## The electron affinity of MoSe2 (P6_3/mmc) as a function of number of layers, and where it meets the target

We want to find the number of layers at which MoSe2 (P6_3/mmc) has an electron affinity of 3.8 eV, within 0.1 eV. The runs are done with r2SCAN, using VASP 6.6.1. Before these calculations, the structures had been relaxed with a different method, PBE+D3(BJ). The calculations are limited to a fixed set of settings, namely 1, 2, 3 and 5 layers, and no values in between are available.

A first run at 5 layers yields 4.2 eV. With the first run at one end of the range and its value too high, there is only one direction left to search. 2 layers comes next and yields 4.0 eV. Since the change went the right way but not far enough, the next run is at 1 layer. It gives 3.8 eV. With this the target of 3.8 eV is reached within the tolerance, and the search ends after three runs.